## Searching crystals of space group P-6m2 for a target density

Among 14 crystals of space group P-6m2, we want one whose density is 5.90 g/cm³, within 0.30 g/cm³. The density is calculated for each candidate in turn, with PBEsol in GPAW. We already have the mean atomic mass for all candidates, as shown in the table.

```
candidate   mean atomic mass (u)
Zr4SeC2S                   62.49
ScNbI2N2                   69.95
Na3Li3Sb2                  41.66
CoRu5                      94.05
SrAlSn                     77.77
TiPd4Ge                    91.03
TiTaSi2                    71.25
Al2GaInO6                  33.45
YGaFe3Bi                   89.19
ScAl2P3                    31.97
Fe2SbSe                    78.11
Mg2AlGaAu4                116.65
VMoB4                      31.69
Al2CuAg                    56.34
```

For crystals of space group P-6m2, earlier results point to a trend: the mean atomic mass and the density mostly rise together. So a higher mean atomic mass suggests a higher density, and we pick accordingly.

The first candidate is CoRu5, and its density comes out at 12.11 g/cm³.

The result is above target, so a lower mean atomic mass is called for. Al2GaInO6 has 33.45 u and comes out at 5.04 g/cm³.

From the last two runs, a linear estimate suggests a mean atomic mass near 40.82 u. Na3Li3Sb2 is closest among the rest at 41.66 u, and it comes out at 2.84 g/cm³.

Against the rule of thumb, Na3Li3Sb2 ends up further from the target. Mean atomic mass is only part of the picture, so the search goes on. We fell short, so the next pick has a higher mean atomic mass. That is ScNbI2N2, with 69.95 u, giving 6.03 g/cm³.

This crystal fits the requirement, which wraps up the search after four runs.